The in-plane stress of BaZrAl2O6 (P2_1/c) is to reach 2.14 GPa, within 0.40 GPa, by a suitable choice of biaxial strain in the (001) plane. Calculations with rigid-ion Morse in LAMMPS find it. Only the settings -2.4, -1.2, +1.2 and +2.4 % can be used for runs.

We begin at -2.4 % and obtain -4.11 GPa.

The value is too low. We know that more stretching needs more tensile stress, so +1.2 % is the setting to try, and it yields 1.96 GPa. This is within the tolerance, and the search stops here, after two runs.